Finding the strain along [001] under uniaxial stress that gives ZrHf3O8 (Amm2) the wanted band gap

We want the strain along [001] under uniaxial stress that brings the band gap of ZrHf3O8 (Amm2) to 4.503 eV, allowing 0.002 eV either way. Calculations with PBE in CP2K settle this. Calculations are only available at the following settings: -1, -0.5, 0, +0.5 and +1 %.

At +1 %, the first run gives 4.508 eV. A first run at the outermost setting gave a value that was too high. The only way to go from there is toward the other end, so we tried 0 % next and got 4.484 eV. With the target between the values at 0 % and +1 %, a run at +0.5 %, which sits between them, is the obvious next step. It gives 4.496 eV. Between +0.5 % and +1 % the result crosses the target of 4.503 eV, but there is no setting between them to try, and neither result is within the tolerance. The best we have is +1 %, at 4.508 eV. A linear estimate puts the crossing near +0.79 %.